## Finding the strain along [001] under uniaxial stress that gives NbCrN2 (Pmm2) the volume per atom we want

We want the strain along [001] under uniaxial stress at which the volume per atom of NbCrN2 (Pmm2) reaches 9.22 Å³, within 0.01 Å³, and we find it with PBEsol calculations in VASP. We can only run calculations at -1.2, 0, +1.2 and +2.4 %, so those are the settings we have to work with.

We begin with 0 %, which gives 9.28 Å³. Right now we are too high. Here the physics helps: stretching a crystal usually gives it more volume. That points us to -1.2 %, which gives 9.22 Å³. This one lands close enough to 9.22 Å³, inside the tolerance, and the search ends.